Finding the biaxial strain in the (0001) plane that gives Ta5W2C7 (R-3m) a chosen volume per atom

The question here is which biaxial strain in the (0001) plane brings the volume per atom of Ta5W2C7 (R-3m) to 11.022 Å³, with a tolerance of 0.010 Å³. The runs were done with PET-OMat-S in UPET 0.3.1. Only the settings 0, +0.75, +1.5 and +2.25 % are available for runs.

At +0.75 %, the first result is 11.108 Å³. Because stretching a crystal usually gives it more volume, a value that is too high calls for 0 % next. This run gives 11.021 Å³. This meets the target of 11.022 Å³ within the tolerance, so no further runs are needed. In total the search took two runs. Interpolation between the runs gives about +0.009 % for exactly 11.022 Å³.